This section searches 10 crystals that contain arsenic for a crystal with a Young's modulus of 115.61 GPa, to within 2.00 GPa. Each candidate in turn is calculated in UPET with PET-OMAD-S.

For every candidate the mean nearest-neighbour distance is already known from earlier calculations. The table below collects these values.

| candidate | mean nearest-neighbour distance (Å) |
|---|---|
| Al2InAsN2 (Imm2) | 2.05 |
| AlIn2Sb2As (I-4m2) | 2.66 |
| AlGaIn6Sb4As4 (Pm) | 2.63 |
| K4CdAs2 (R-3m) | 2.98 |
| GaAl3As4 (Pm-3m) | 2.63 |
| Al6Sb3AsP2 (Cm) | 2.46 |
| Li4Mg4Bi3As (P-43m) | 2.79 |
| Ba2Mg4SbAs3 (Cm) | 2.83 |
| TaNbAs2 (Pm) | 2.51 |
| In2B2SbAs2P (C2) | 2.20 |

Within crystals that contain arsenic, earlier results show the Young's modulus mostly falling as the mean nearest-neighbour distance rises, so that a larger mean nearest-neighbour distance points to a lower Young's modulus. This guides the selection. The search starts with K4CdAs2. Its Young's modulus is 18.56 GPa. Being too low, the value points to a smaller mean nearest-neighbour distance. Accordingly, Al2InAsN2 (2.05 Å) is calculated next, giving 114.26 GPa. The calculation for Al2InAsN2 gives 114.26 GPa, which meets the target. In all, two runs were needed.